We want the biaxial strain in the (10-10) plane at which ZnHgTeSe (R3m) has a density of 7.04 g/cm³, within 0.01 g/cm³. The calculations for this are done with PBEsol in GPAW. The available settings are -4.5, -3, -1.5 and 0 %, and runs can only be done at these values.

For a start, we try 0 %, which gives 6.95 g/cm³. Our result is too low, so we need to move the setting. We know that stretching a crystal usually lowers its density. That points us to −3 %, which gives 7.15 g/cm³.

If we draw a straight line through the last two results, it hits the target at about −1.3 %. We run the nearest available setting, −1.5 %, and get 7.04 g/cm³. This falls within the tolerance, so the search is finished.